Finding the strain along [111] under uniaxial stress that gives ZnS (zinc blende) a target volume per atom

We want the volume per atom of ZnS (zinc blende) to come to 19.631 Å³, give or take 0.010 Å³, and we look for the strain along [111] under uniaxial stress that does this. Each run is a PET-MAD-S 1.6 calculation in UPET. Keep in mind that runs are possible only at -1, -0.5, 0, +0.5 and +1 %.

Our first calculation is at +1 %. It gives 19.683 Å³.

The value so far is too high. Since stretching a crystal usually gives it more volume, the next run uses +0.5 %, which gives 19.631 Å³.

With this, we are within the tolerance of the target, and no further runs are needed.